# Searching films that contain hafnium for a target ionisation energy

Using Quantum ESPRESSO at the PBEsol level, I search 16 films that contain hafnium for an ionisation energy of 4.2 eV, with a tolerance of 0.1 eV, calculating one candidate at a time. The table gives the band gap of every candidate, as obtained in earlier calculations.

```
candidate       crystal structure                    film  band gap (eV)
HfGeO4(001)                I4_1/a                   7.8 Å            3.7
HfSiO4(110)              I4_1/amd                   4.6 Å            4.0
Y2HfGeO7(010)                  Cm                  13.9 Å            3.7
HfNbO4(100)               P-42_1m                   9.6 Å            0.4
HfNbNO3(100)                 P2_1                  14.9 Å            2.5
HfNiSi(110)          half-Heusler                   4.0 Å            0.2
HfO2(001)                  P2_1/c                   5.2 Å            4.3
BaHfTe3(100)                 Pnma                  16.1 Å            0.7
Sr2HfSnO6(100)               I4/m                  11.4 Å            2.8
HfMoO5(100)                Pmn2_1                   9.6 Å            1.5
Hf2AgN3(11-20)               R-3m                   6.5 Å            1.7
Hf3Se2O4(001)                   –  8 Å, Se at the surface            0.9
Hf2SN2(11-20)            P6_3/mmc                   5.3 Å            1.4
ZrHfO4(001)                  P2/c                  10.6 Å            3.4
Li2HfO3(010)                 C2/c                  13.4 Å            3.2
HfTa2O6(11-20)              P-3m1                   7.2 Å            0.3
```

In earlier results for films that contain hafnium, candidates with a larger band gap mostly showed a higher ionisation energy. I choose the next candidate accordingly.

The first candidate is Sr2HfSnO6(100), for which I obtain 6.1 eV. The result exceeds the target. I therefore choose BaHfTe3(100), whose band gap is smaller at 0.7 eV, and obtain 5.2 eV. The value lies above the target, so I select HfNiSi(110), with a smaller band gap of 0.2 eV. I find 4.0 eV. Drawing a straight line through the two most recent results, I place the target at a band gap of about 0.3 eV. Among those left, HfTa2O6(11-20) (0.3 eV) lies nearest and gives 4.2 eV. The value agrees with 4.2 eV within the tolerance, so this crystal is the answer to the search.